WSnS4 (Imma): the biaxial strain in the (001) plane is sought at which the volume per atom equals 21.43 Å³ within 0.04 Å³. Runs use PBEsol in the unnamed plane-wave code. The available settings are limited to -3, -2, -1 and 0 %.

First run, at 0 %: 22.32 Å³. Stretching a crystal usually gives it more volume. With the value too high, the next run uses -2 % and gives 21.73 Å³. A straight line through the last two runs reaches the target at about -3.0 %. The nearest available setting, -3 %, gives 21.46 Å³. The target is 21.43 Å³, and this result is within tolerance. The search ends after three runs.